To find which of 10 crystals that contain iron reaches a mean nearest-neighbour distance of 2.4780 Å (within 0.0200 Å), I calculated candidates one after the other using SevenNet-0 in SevenNet.

For guidance I had the mean atomic mass of all candidates already, as in this table.

\begin{tabular}{lr}
\hline
candidate & mean atomic mass (u) \\
\hline
Ti4CrFe2Co (R3m) & 52 \\
FeNiPt (P3m1) & 103 \\
In2FeO4 (spinel) & 50 \\
NaFeAsO4 (Pnma) & 31 \\
CaZnFe4O8 (R3m) & 33 \\
MnFeNi3Pd3 (P-4m2) & 76 \\
FeCo7 (P4/mmm) & 59 \\
V4FeS8 (F-43m) & 40 \\
FePd (P4/mmm) & 81 \\
ZrFe3Mo3Si6 (Cmm2) & 55 \\
\hline
\end{tabular}

The guide here was a trend from earlier results for crystals that contain iron, in which a higher mean atomic mass mostly comes with a larger mean nearest-neighbour distance. I started with In2FeO4, which gave 2.1167 Å. That is too low, so the next candidate needed a higher mean atomic mass: FePd, with 81 u. It gave 2.6899 Å. A linear estimate from the last two results gives a mean atomic mass of about 70 u. The nearest candidate still left was MnFeNi3Pd3 (76 u), which gave 2.6027 Å. The value was above the target. Going to a lower mean atomic mass meant FeCo7, at 59 u, which gave 2.4730 Å. That puts it within the tolerance, so I stopped the search with this crystal.